Adjusting the strain along [001] under uniaxial stress to reach a target mean nearest-neighbour distance in NiB (Cmcm)

For NiB (Cmcm), the aim was to find the strain along [001] under uniaxial stress at which the mean nearest-neighbour distance reaches 1.913 Å, to within 0.001 Å. The calculations were made with LDA in VASP 6.6.1. The calculations can only be carried out at -1.5, -0.75, 0, +0.75 and +1.5 %, so the answer is limited to these settings.

The starting point was +1.5 %, where the result was 1.928 Å.
It is known that stretching a crystal usually moves its atoms apart. As the value was too high, the next run used +0.75 %, and the result was 1.924 Å.
A linear estimate based on the last two runs gives about -1.31 %, so I took the nearest available setting, -1.5 %. It gave 1.913 Å.
As this is within the tolerance, no further runs were needed. The search took three runs in total.

All runs referred to so far appear in the table below, in the sequence in which they were performed.

```
strain (%)	mean nearest-neighbour distance (Å)
1.5	1.928
0.75	1.924
-1.5	1.913
```